We determine the pressure at which the minimum direct gap of Be4I5Br3 (P1) reaches 4.868 eV to within 0.020 eV, using r2SCAN+rVV10 calculations performed with VASP 6.6.1. Prior to these calculations, all structures had been relaxed using r2SCAN+D3(BJ). Calculations could be carried out only at 0, 0.5, 1 and 1.5 GPa.

An initial calculation at 1 GPa yields 4.532 eV. The value lies below the target. To establish the direction of change, a second run at 0.5 GPa is made, giving 4.685 eV. The straight line through the preceding two runs meets the target at roughly -0.10 GPa. At the nearest available setting, 0 GPa, the result is 4.866 eV. This falls within the tolerance, and the search is accordingly concluded.